# A crystal of specified formation energy from crystals of space group P-6m2

Among 12 crystals of space group P-6m2, one with a formation energy of -0.3477 eV/atom, within 0.0300 eV/atom, is sought. Candidates are calculated one at a time with PBE+D3(BJ) in GPAW.

Values of mean nearest-neighbour distance for the candidates, taken from earlier calculations:

| candidate | mean nearest-neighbour distance (Å) |
|---|---|
| LiGaSe2 | 2.449 |
| ScVTe4 | 2.799 |
| Al2SeS | 2.384 |
| TaFeP2I2 | 2.557 |
| W2TeSe3 | 2.568 |
| NbReSe4 | 2.550 |
| Hf3ReS8 | 2.512 |
| TaReS4 | 2.425 |
| ReMoS4 | 2.398 |
| Nb3MoS8 | 2.449 |
| NbPS4 | 2.436 |
| SrMgSi | 2.895 |

Among crystals of space group P-6m2, those with a larger mean nearest-neighbour distance have mostly had a higher formation energy in earlier results, and the choice of candidates follows this.

TaFeP2I2 comes first and gives -0.1309 eV/atom. This is too high, so a crystal with a smaller mean nearest-neighbour distance comes next: LiGaSe2, with 2.449 Å. It gives -0.3684 eV/atom. LiGaSe2 gives -0.3684 eV/atom, which meets the target of -0.3477 eV/atom, after two runs.